## Choosing from crystals that contain silicon by volume per atom

Which of 10 crystals that contain silicon has a volume per atom of 12.7 Å³, within 0.5 Å³? I calculated the volume per atom for one candidate at a time, using PET-MAD-S 1.6 in UPET.

The candidates and their known mean atomic masses are as follows.

| candidate | structure | mean atomic mass (u) |
|---|---|---|
| CoNiSi4 | P4/nmm | 38 |
| Si2GeO6 | C222 | 25 |
| HfNiSi2 | Pmma | 73 |
| Si5SnAs8 | Pm | 61 |
| Ni5Pt2IrSi8 | Pm | 69 |
| TiTaSiGe | Pmn2_1 | 82 |
| ZrSi | P6_3/mmc | 60 |
| Si8GeSnC10 | P1 | 27 |
| NbInSi2O8 | I-4m2 | 33 |
| PtSi | P2_13 | 112 |

Earlier results for crystals that contain silicon point to a rule that holds for most of them: a higher mean atomic mass goes with a larger volume per atom. The candidates were picked on that basis.

1. Si8GeSnC10 comes first. The calculation gives 11.0 Å³.
2. The result is below the target, so I took CoNiSi4, with a higher mean atomic mass of 38 u. It gives 12.6 Å³.

This is the crystal I was looking for, so the search ends here.